# Biaxial strain in its plane required for a target mean nearest-neighbour distance of VSbC2 (single layer)

Calculations with PET-MAD-S 1.6 in UPET 0.3.1 determine the biaxial strain in its plane at which the mean nearest-neighbour distance of VSbC2 (single layer) comes to 2.018 Å, within 0.001 Å. The choice of setting is restricted to -1.2, 0, +1.2 and +2.4 %.

First run: 0 %, with 2.007 Å. Because stretching a crystal usually moves its atoms apart, a value that is too low calls for a move to +2.4 %. That setting gives 2.025 Å. A straight line through the last two runs reaches the target at about +1.5 %. The nearest available setting, +1.2 %, gives 2.018 Å. The target 2.018 Å is met within the tolerance, which ends the search after three runs.